The question here is which of 11 crystals that contain calcium has a bulk modulus of 45.6 GPa to within 3.0 GPa. We calculate the bulk modulus candidate by candidate with PBEsol, using VASP 6.6.1. Each candidate's formation energy is already available from earlier calculations, and we list these values here.

```
candidate        structure  formation energy (eV/atom)
CaLi3           Cu3Au type                       0.063
Sr2Ca4GeSnO2          Cmmm                      -1.603
Ca2Ge         antifluorite                      -0.612
CaCN2                 R-3m                      -0.957
CaMg2BiAs             P3m1                      -0.724
CaCu5               P6/mmm                      -0.105
Ca3SbN               Pm-3m                      -1.180
SrCaLi2H6           P4/mmm                      -0.549
Na3CaYTe4            P-43m                      -0.949
SrCa                  Pmma                       0.015
CaWO4               I4_1/a                      -2.700
```

In earlier results for crystals that contain calcium, candidates with a higher formation energy mostly had a lower bulk modulus, so we let the formation energy steer the search.

The first candidate is Sr2Ca4GeSnO2, with a bulk modulus of 57.8 GPa. The result exceeds the target, which points to a higher formation energy. We therefore take Ca3SbN (-1.180 eV/atom) and obtain 62.3 GPa. The result for Ca3SbN moved away from the target, against the rule of thumb, so the formation energy is not all that matters here. We continue the search. To bring the result down, we pick a crystal with a higher formation energy, namely CaMg2BiAs (-0.724 eV/atom), and obtain 44.6 GPa. This is close enough to 45.6 GPa to satisfy the tolerance, and we take this crystal as the result.